Biaxial strain in the (0001) plane required for a chosen volume per atom in ScN (P6_3/mmc)

At what biaxial strain in the (0001) plane does the volume per atom of ScN (P6_3/mmc) reach 12.970 Å³, within 0.030 Å³? We answer this with LDA calculations in VASP. The settings open to us are limited to -1.5, -0.75, 0, +0.75 and +1.5 %.

A first calculation at 0 % yields 12.879 Å³. So far the result is too low, and stretching a crystal usually gives it more volume. That points to +1.5 %, which gives 13.181 Å³.

The last two points, joined by a straight line, meet the target at about +0.45 %. We used +0.75 %, the nearest setting, which gives 13.029 Å³. The target of 12.970 Å³ is bracketed by 0 % and +0.75 %, which sit next to each other among the settings. Neither result is within the tolerance. +0.75 % is the nearer, at 13.029 Å³, and a straight line between the two reaches the target at about +0.46 %.